A band gap of 1.447 eV, within 0.090 eV, was sought among 14 crystals of four elements by calculating one candidate at a time with LDA in VASP. The geometries were taken from an earlier relaxation with r2SCAN. The following table gives the known mean atomic mass of every candidate.

| candidate | mean atomic mass (u) |
|---|---|
| Ba2HfPbO6 (P4/mmm) | 76 |
| Ti2NbMoN2 (Imm2) | 52 |
| Ba2SrTi3O9 (Pm) | 43 |
| NaLiY2Se4 (Cm) | 65 |
| Y2ScAg3O6 (C2/m) | 54 |
| TiTaNb2N4 (P3m1) | 59 |
| ScGaCu2O4 (Imm2) | 38 |
| CuCNO (Cm) | 26 |
| ZrTi2Pb3O9 (Cmmm) | 64 |
| Ta2ReMoP4 (P3m1) | 96 |
| FeCoNi4Pt3 (Cm) | 104 |
| Mg2SiGeSe6 (R3) | 62 |
| BaSrTi2O6 (Fm-3m) | 42 |
| PdRuSiGe (P2_1) | 77 |

Among crystals of four elements, a higher mean atomic mass has been found in earlier results to go mostly with a smaller band gap, and the choice of candidates was guided accordingly.

The calculation for Mg2SiGeSe6, taken first, gave 0.157 eV.

Too low a result led to the choice of a crystal with a lower mean atomic mass, namely ScGaCu2O4 (38 u), which yielded 1.432 eV.

This crystal is thus the one that was looked for, and no further candidates were calculated.